Objective: find the pressure at which the lattice parameter c of Ni4SiGe3 (Pm) reaches 5.74 Å, within 0.01 Å. Method: PBE calculations in VASP. Runs are available only at the following settings: 0, 1.5, 3 and 6 GPa.

The search starts at 0 GPa, which gives 5.80 Å. Status: too high. Because pressure usually shortens the lattice parameters, the search moves to 3 GPa, which yields 5.74 Å. The target of 5.74 Å is met within tolerance, and the search stops here.